Which pressure gives In5Bi3 (I4/mcm) the wanted lattice parameter c

The question here is which pressure brings the lattice parameter c of In5Bi3 (I4/mcm) to 12.948 Å, within 0.030 Å. I ran r2SCAN in VASP 6.6.1 to find it. The available runs cover 0, 1, 2 and 4 GPa and nothing in between.

My first calculation is at 2 GPa. It gives 12.817 Å.
At this point the value was too low, and it is known that pressure usually shortens the lattice parameters. Following that, I tried 0 GPa, which gave 13.107 Å.
Drawing a straight line through the last two results puts the target at about 1.1 GPa. At 1 GPa, the nearest setting I can use, the result is 12.955 Å.
That is close enough, so no further runs were needed.